**Solving for the pressure at which Sr2HfTiO6 (P4/mmm) reaches a target density**

Task: find the pressure that brings the density of Sr2HfTiO6 (P4/mmm) to 6.72 g/cm³. The result may deviate by 0.02 g/cm³. We compute with PET-OMAD-S in UPET 0.3.1. The search is limited to the settings 0, 3, 6 and 9 GPa.

First run: at 0 GPa, the value is 6.45 g/cm³.

The value so far is too low. We know that pressure raises the density. The next setting is therefore 3 GPa. It gives 6.56 g/cm³.

From the last two runs, a straight line gives about 7.4 GPa. We take 6 GPa, the nearest setting. It returns 6.66 g/cm³.

The linear estimate from the last two runs is about 7.8 GPa. We run the nearest setting, 9 GPa. The result is 6.76 g/cm³.

No available setting meets the target of 6.72 g/cm³. It falls between the results for 6 GPa and 9 GPa. These two settings are neighbours. Neither is close enough. The nearer one is 9 GPa at 6.76 g/cm³. Linear interpolation puts the target near 7.8 GPa.

Below is the complete list of runs, in the order in which they were done.

```
pressure (GPa)  density (g/cm³)
0                          6.45
3                          6.56
6                          6.66
9                          6.76
```